Target: a band gap of 1.443 eV for Cu2B2SeS3 (C2), within 0.006 eV. Setting varied: biaxial strain in the (001) plane. Method: PBEsol in the unnamed plane-wave code. Values are available at -2, -1, 0, +1 and +2 %. Other settings have no entries.

First run: at 0 %, 1.454 eV.

This is above the target, and the direction is not yet known. The next run is at -2 % and gives 1.386 eV.

The runs at -2 % and 0 % are on either side of the target. A run at -1 % in between gives 1.423 eV.

No available setting works. -1 % gives a result on one side of 1.443 eV and 0 % on the other. They are neighbours. Both miss the tolerance. The nearest result is 1.454 eV, from 0 %. Interpolating between the two gives about -0.4 %.